# Bi4TeSeO4 (Cmmm): strain along [010] under uniaxial stress required for a specified volume per atom

Target: a volume per atom of 19.21 Å³ for Bi4TeSeO4 (Cmmm), within 0.02 Å³. Setting varied: strain along [010] under uniaxial stress. Each run is calculated with PBEsol in VASP 6.6.1. Calculations can be performed at -1, 0, +1 and +2 % only.

A first calculation at -1 % gives 18.99 Å³.

It is known that stretching a crystal usually gives it more volume. As the value so far is too low, 0 % is the appropriate next setting. It yields 19.09 Å³.

The last two runs define a straight line that meets the target at about +1.2 %. The nearest possible setting, +1 %, yields 19.21 Å³.

That lies within the tolerance, which ends the search.